# Mg2Cd3Te5 (I-4m2): finding the share of Cd replaced by Hg that gives a chosen lattice parameter a

Goal: find the share of Cd replaced by Hg at which Mg2Cd3Te5 (I-4m2) has a lattice parameter a of 4.6183 Å (±0.0004 Å). All runs used HSE06 in the unnamed plane-wave code. Runs are only available at 0, 16.7, 66.7, 83.3 and 100 %.

Starting at 66.7 %: 4.6237 Å. Too high, but one run can't show which way to move. A second run at 83.3 %: 4.6253 Å. Drawing a straight line through the last two results gives about 11 %. At 16.7 %, the closest setting, the result is 4.6197 Å. A straight line through the last two runs reaches the target at about 0 %. The nearest available setting is 0 %, which gives 4.6184 Å. That meets the target of 4.6183 Å within the tolerance, so no further runs are needed.